Which of 10 sheets that contain selenium has an ionisation energy of 5.54 eV, within 0.02 eV? To answer this, PBE+rVV10L calculations are run in VASP on one candidate after another. The geometries were taken from an earlier relaxation with PBE+D3(BJ). Earlier calculations provide the band gap of each candidate, and the table below summarises them.

```json
[
  {"candidate": "Ga4TeSe3", "form": "2 layers", "band gap (eV)": 1.196},
  {"candidate": "HfSe2", "form": "single layer", "band gap (eV)": 0.496},
  {"candidate": "PtSe2", "form": "single layer", "band gap (eV)": 1.321},
  {"candidate": "ZrSe2", "form": "4 layers", "band gap (eV)": 0.163},
  {"candidate": "Hf2Se3S", "form": "3 layers", "band gap (eV)": 0.421},
  {"candidate": "SnSeS", "form": "2 layers", "band gap (eV)": 0.796},
  {"candidate": "GaSe", "form": "single layer", "band gap (eV)": 2.007},
  {"candidate": "Al2SeS", "form": "single layer", "band gap (eV)": 2.049},
  {"candidate": "Bi2TeSe2", "form": "turned 180°, Se over Bi", "band gap (eV)": 0.748},
  {"candidate": "BiSb3Te4Se2", "form": "2 layers", "band gap (eV)": 0.378}
]
```

Earlier results for sheets that contain selenium indicate that a larger band gap mostly goes together with a higher ionisation energy. The choice of candidates was based on this. The first calculation is made for HfSe2 and gives 5.49 eV. This is too low, so a crystal with a larger band gap is tried next: Bi2TeSe2, whose band gap is 0.748 eV. It gives 5.53 eV. This crystal is therefore the one that was sought, found after two runs.